**Which strain along [010] under uniaxial stress gives WMo (Ama2) the volume per atom we want?**

At which strain along [010] under uniaxial stress does the volume per atom of WMo (Ama2) reach 16.36 Å³, within 0.01 Å³? I answer this with PET-OMat-S calculations in UPET. You can choose among -1.2, 0, +1.2 and +2.4 %, since these are the settings at which runs can be done.

The first calculation is at 0 %. It gives 16.23 Å³. The current result is too low. I use the fact that stretching a crystal usually gives it more volume to choose the side, and run +1.2 %. The result is 16.29 Å³. The linear estimate from the last two runs is about +2.6 %. I use +2.4 %, the nearest available setting, which gives 16.36 Å³. This meets the target of 16.36 Å³ within the tolerance, and the search stops.